Here the aim was a band gap of 3.077 eV, within 0.200 eV, among 11 crystals that contain gallium. Each candidate was calculated in turn at the HSE06 level in VASP 6.6.1. Prior to these calculations, all structures were relaxed with PBEsol.

The table below lists the known mean atomic mass of each candidate.

| candidate | structure | mean atomic mass (u) |
|---|---|---|
| NbGaO4 | Cmmm | 37.8 |
| Al2GaSb3 | Cc | 81.5 |
| AlGa2P3 | I-4m2 | 43.2 |
| GaB3Sb3P | R3m | 62.3 |
| Al4GaBN6 | P3m1 | 22.7 |
| ScAl2Ga3N6 | P3m1 | 32.7 |
| Al3Ga3Sb2As2P2 | Pc | 62.1 |
| Ga2Si2O7 | C2/m | 28.0 |
| Y2AlGaN4 | P2/m | 41.3 |
| Li4Al2Ga2Te5Se3 | P1 | 68.5 |
| AlGaCu2S4 | I-4 | 44.0 |

The choice of the next candidate was based on earlier results for crystals that contain gallium, in which a higher mean atomic mass mostly accompanies a smaller band gap. The first candidate, ScAl2Ga3N6, gives a band gap of 3.915 eV. Next, Y2AlGaN4 was chosen for its higher mean atomic mass of 41.3 u, since the previous value was too high. It yields 2.184 eV. Following the linear estimate of about 36.9 u for the mean atomic mass, the next candidate was NbGaO4 (37.8 u), which yields 3.048 eV. With this result within the tolerance, the crystal meets the target of 3.077 eV, and no further candidates were examined.